## Search for a minimum direct gap target among crystals that contain scandium

Problem: which of 10 crystals that contain scandium has a minimum direct gap of 1.7 eV within 0.1 eV? The minimum direct gap is calculated one candidate at a time with PBEsol in Quantum ESPRESSO 7.5.

The table lists the formation energy of each candidate as obtained in earlier calculations.

```json
[
  {"candidate": "Sc3AlN4 (Cmmm)", "formation energy (eV/atom)": -1.841},
  {"candidate": "ScAlBi2O6 (C2/m)", "formation energy (eV/atom)": -2.157},
  {"candidate": "ScAlO3 (R32)", "formation energy (eV/atom)": -3.299},
  {"candidate": "YSc2GaN4 (Imm2)", "formation energy (eV/atom)": -1.462},
  {"candidate": "Sc2SnO5 (Pnma)", "formation energy (eV/atom)": -2.730},
  {"candidate": "MgSc4ZnSe8 (F-43m)", "formation energy (eV/atom)": -1.484},
  {"candidate": "Y2Sc5GaN8 (C222)", "formation energy (eV/atom)": -1.706},
  {"candidate": "Y2Sc3In2N7 (R3m)", "formation energy (eV/atom)": -1.361},
  {"candidate": "Sc2GaN3 (P6_3/mmc)", "formation energy (eV/atom)": -1.370},
  {"candidate": "ScTaPb2O6 (P4/mmm)", "formation energy (eV/atom)": -2.404}
]
```

For crystals that contain scandium, earlier results indicate that the minimum direct gap is mostly smaller where the formation energy is higher. The search uses this as a guide.

1. Run 1: ScTaPb2O6, 2.0 eV.
2. The result exceeds the target. The next candidate has a higher formation energy: ScAlBi2O6 (-2.157 eV/atom), giving 1.7 eV.

This crystal is the one sought, and the search ends after two runs.